Target: a basal-plane lattice thermal conductivity at 300 K of 3.19 W/(m K), within 0.09 W/(m K), among 9 crystals that contain caesium. Each candidate is calculated in turn with PBEsol in VASP.

The candidates and their Debye temperature, taken from earlier calculations:

\begin{tabular}{lrr}
\hline
candidate & structure & elastic Debye temperature (K) \\
\hline
CsCd4P3 & P4/mmm & 203.0 \\
CsLaTe2 & R-3m & 158.2 \\
CsInS2 & R-3m & 236.3 \\
CsYSe2 & R-3m & 225.1 \\
CsLiSe & P4/nmm & 188.1 \\
Cs2HgO2 & I4/mmm & 140.4 \\
CsAlC2O6 & R-3 & 426.0 \\
CsMg4P3 & P4/mmm & 317.1 \\
CsLiS & P4/nmm & 225.0 \\
\hline
\end{tabular}

Previous results for crystals that contain caesium indicate that a higher Debye temperature mostly comes with a higher basal-plane lattice thermal conductivity at 300 K. Candidates were chosen with this in mind. For Cs2HgO2, taken first, the basal-plane lattice thermal conductivity at 300 K is 0.88 W/(m K). To bring the result up, CsMg4P3 is calculated next, with a higher Debye temperature of 317.1 K. It gives 3.68 W/(m K). Since the last value exceeds the target, a candidate with a lower Debye temperature is chosen. CsInS2 (236.3 K) gives 1.88 W/(m K). Between 236.3 K and 317.1 K is where the Debye temperature of the wanted crystal is expected to lie, according to the results obtained and the rule followed. No untried candidate is found there, so the search is ended without a match. Of the crystals computed, CsMg4P3 came closest, at 3.68 W/(m K). In total, three runs were made.